We look for the pressure that brings the band gap of SrSnO3 (cubic perovskite) to 2.19 eV (tolerance 0.06 eV), calculating with r2SCAN in VASP. The choice is limited to 0, 4, 8 and 16 GPa. Settings in between can't be run.

The search begins at 16 GPa, with a result of 3.30 eV. We started at the end of the range, and the result came out too high. That leaves settings on one side only. Next is 4 GPa, which gives 2.47 eV.

The linear estimate from the last two runs is about 0.0 GPa. The closest available setting is 0 GPa, and it gives 2.15 eV. This meets the target, and we stop.